### Search over strain along [100] under uniaxial stress for a prescribed volume per atom of In6SbP5 (Cm)

The question addressed here is which strain along [100] under uniaxial stress gives In6SbP5 (Cm) a volume per atom of 26.853 Å³, with a tolerance of 0.008 Å³. The answer is obtained from PBEsol calculations in the unnamed plane-wave code. The set of admissible settings is restricted to -1, -0.5, 0, +0.5 and +1 %.

A first calculation is carried out at 0 %. It gives 26.786 Å³. The present value is too low. As stretching a crystal usually gives it more volume, the appropriate next setting is +0.5 %. The calculation at this setting gives 26.827 Å³. From the last two points, a linear estimate puts the target at roughly +0.82 %. Using +1 %, the nearest available setting, the calculation gives 26.869 Å³. The target of 26.853 Å³ lies between the results for +0.5 % and +1 %, which are neighbouring settings, but neither result is within the tolerance. The closer of the two is +1 %, with 26.869 Å³. Linear interpolation between the two results places the target at about +0.81 %.

The runs described above are listed below in the order in which they were performed.

| strain (%) | volume per atom (Å³) |
|---|---|
| 0 | 26.786 |
| 0.5 | 26.827 |
| 1 | 26.869 |